The target is a band gap of 5.731 eV for Al2O3 (C2/m), with a tolerance of 0.020 eV. We vary the biaxial strain in the (001) plane and compute each setting with r2SCAN in the unnamed plane-wave code. Runs are possible only at -4.5, -3, -1.5 and 0 %, and the search therefore stays within this set.

We begin with a run at 0 %. It gives 5.553 eV. The value from the first run is too low. That run used an extreme setting, so the search moves to the one side left open and tries -3 %. The result is 5.865 eV.

A straight line through the two latest runs points to about -1.7 %. The closest available setting, -1.5 %, returns 5.724 eV. With this result inside the tolerance around the target of 5.731 eV, the search concludes after three runs.